## Finding the biaxial strain in the (0001) plane at which NbV2MoS6 (R3) reaches a set maximum atomic spin moment

At which biaxial strain in the (0001) plane does the maximum atomic spin moment of NbV2MoS6 (R3) reach 0.50 μB, within 0.01 μB? I answer this with PBEsol calculations in VASP. Only the following settings can be used for a run: 0, +0.5, +1 and +1.5 %.

I start at 0 %, which gives 0.40 μB.

Because the first run, at the end of the range, gave a value that was too low, I could only move in one direction. I chose +1 % and obtained 0.60 μB.

From the last two runs, a linear estimate gives roughly +0.50 %. I use +0.5 %, as close as the settings allow, and get 0.50 μB.

That is within the tolerance, so the search stops here.